Goal: the biaxial strain in the (001) plane at which the strain normal to the plane of Fe2MoB4 (Immm) reaches -1.3 %, within 0.1 %. Calculations use PBEsol in VASP. The choice is limited to -2, -1, +1 and +2 %. Runs at other settings are not possible.

First setting +1 %. The value comes out as -0.6 %. The result is too high. From physics, a crystal that is stretched in a plane usually gets thinner across it. That points to +2 % as the next setting. +2 % gives -1.2 %. This is close enough. The search is complete after two runs.